Among 9 crystals of space group Pmm2 that contain sulfur, which one reaches a formation energy of -0.4674 eV/atom, to within 0.0300 eV/atom? Candidates are calculated one by one with PBE in VASP. The following table gives the known mean atomic mass for every candidate.

```
candidate    mean atomic mass (u)
Sn8Te3Se3S2                102.09
LaCoSO2                     52.38
Pb8Te3Se3S2                146.34
Ta3VS10                     65.31
MgZnSeS                     50.18
GePbSeS                     97.72
K2TaNbS6                    54.44
Ge8Te3Se3S2                 79.05
Zn2Cd2TeS3                  72.42
```

Earlier results for crystals of space group Pmm2 that contain sulfur show that those with a higher mean atomic mass mostly have a higher formation energy. This guides the choice of the next candidate.

Starting with LaCoSO2, the formation energy is -1.7698 eV/atom.

Too low, so I pick Pb8Te3Se3S2, whose mean atomic mass is higher at 146.34 u. Its result is -0.4660 eV/atom.

This is the crystal that was looked for, so the search ends here.